The question was which of 13 crystals that contain germanium had a shear modulus of 20 GPa, within 4 GPa. It was answered by MACE-MPA-0 calculations in MACE 0.3.16, one candidate after another. Earlier calculations had already given the volume per atom for every candidate, as shown in the following table.

```json
[
  {"candidate": "GeSn4C3 (P-43m)", "volume per atom (Å³)": 19.188},
  {"candidate": "Ca6Ge2SO (C2/m)", "volume per atom (Å³)": 24.862},
  {"candidate": "Ge13C3 (Cm)", "volume per atom (Å³)": 18.443},
  {"candidate": "Al2SiGeO7 (Cm)", "volume per atom (Å³)": 10.779},
  {"candidate": "AlCo4Ge3 (R3)", "volume per atom (Å³)": 12.260},
  {"candidate": "CoNi3PtGe (P3m1)", "volume per atom (Å³)": 12.253},
  {"candidate": "YTaGe2 (Pmc2_1)", "volume per atom (Å³)": 19.251},
  {"candidate": "ZrFe6Si5Ge (P-6m2)", "volume per atom (Å³)": 12.549},
  {"candidate": "Ba2CaGe4PbO12 (I4/mmm)", "volume per atom (Å³)": 12.031},
  {"candidate": "TiGeO4 (Pmmm)", "volume per atom (Å³)": 10.231},
  {"candidate": "Si6Ge3SnC4 (R3m)", "volume per atom (Å³)": 14.747},
  {"candidate": "Cu2GePbSe2S2 (C2)", "volume per atom (Å³)": 22.750},
  {"candidate": "Si2GeC3 (P3m1)", "volume per atom (Å³)": 11.113}
]
```

Candidates were chosen using a trend seen in earlier results for crystals that contain germanium, where a larger volume per atom mostly came with a lower shear modulus.

The search began with Al2SiGeO7, whose shear modulus came out as 79 GPa. To bring the value down, a larger volume per atom was needed. Ge13C3, with a volume per atom of 18.443 Å³, came next and gave 33 GPa. The straight line through the two latest results met the target at a volume per atom of about 20.609 Å³, and YTaGe2, at 19.251 Å³, was the nearest candidate left. It gave 63 GPa. Against expectation from the volume per atom, the result for YTaGe2 moved away from the target. The search continued with other candidates. Since the value was too high, Ca6Ge2SO was calculated next, as its volume per atom of 24.862 Å³ was larger. The result was 21 GPa. Ca6Ge2SO met the target with 21 GPa, after four runs.